Calculations with PBEsol in Quantum ESPRESSO 7.5 are used to find the strain along [110] under uniaxial stress that brings the density of ZnCu2SiTe4 (I-42m) to 5.77 g/cm³, within 0.01 g/cm³. Calculations are available only at the following settings: -3, -1.5, 0, +1.5 and +3 %.

A first run is made at 0 %. It gives 5.81 g/cm³. The value so far is too high. Since stretching a crystal usually lowers its density, the next run uses +1.5 %, which gives 5.78 g/cm³. The target of 5.77 g/cm³ is thus met within the tolerance, and the search stops here.